## A wanted density for Rb2GeS3 (C2/m): finding the right biaxial strain in the (100) plane

For Rb2GeS3 (C2/m), a density of 2.959 g/cm³ is wanted, with a tolerance of 0.004 g/cm³. The biaxial strain in the (100) plane is changed from run to run, and the density is calculated each time with PBE in GPAW. It should be kept in mind that runs are possible at -1, -0.5, 0, +0.5 and +1 % and at no other settings.

The first run is made at 0 %, and a value of 2.914 g/cm³ is obtained.

So far the result is too low. It is known that stretching a crystal usually lowers its density. Accordingly, -0.5 % is tried next, and 2.936 g/cm³ is obtained.

A linear estimate from the last two runs puts the target at about -1.02 %. Since the nearest setting that can be used is -1 %, the next run is made there. It gives 2.958 g/cm³.

This is within the tolerance, so the search is complete.